## Exercise: choosing among crystals that contain palladium by shear modulus

Among 14 crystals that contain palladium, we seek a shear modulus of 45 GPa, within 2 GPa. Each trial is one SevenNet-0 calculation in SevenNet 0.13.0. From earlier calculations, the candidates have the following values of formation energy.

| candidate | structure | formation energy (eV/atom) |
|---|---|---|
| PdPt2IrSi4 | Pm | -0.6619 |
| Ni7Pd | Pmmm | 0.0380 |
| PdPtSiGe | P2_1/m | -0.5714 |
| Co3Pd4Sn4 | P3m1 | -0.2439 |
| FeCoAuPd | Pmmm | 0.0832 |
| Al2NiPd | P2_1/m | -0.7697 |
| AlInPd | half-Heusler | -0.4957 |
| Fe2Co3Pd3 | R-3m | 0.0183 |
| YCdPd | P-62m | -0.7071 |
| Co2Ni2PdPt3 | Pmm2 | -0.0173 |
| Pd3Pt | Cu3Au type | -0.0156 |
| ThPd2Ge2 | I4/mmm | -0.8223 |
| Pd3PtSi8 | Pm-3m | -0.2926 |
| LiPd2Bi | Pm-3m | -0.4096 |

Guide: in earlier results for crystals that contain palladium, the shear modulus is mostly higher where the formation energy is higher. First, AlInPd. Its shear modulus comes out as 13 GPa. Too low, so the next pick has a higher formation energy: Fe2Co3Pd3, 0.0183 eV/atom, giving 33 GPa. This is too low, so a crystal with a higher formation energy comes next: FeCoAuPd, with a formation energy of 0.0832 eV/atom. It gives 44 GPa. The search ends here: this crystal is the one sought, after three runs.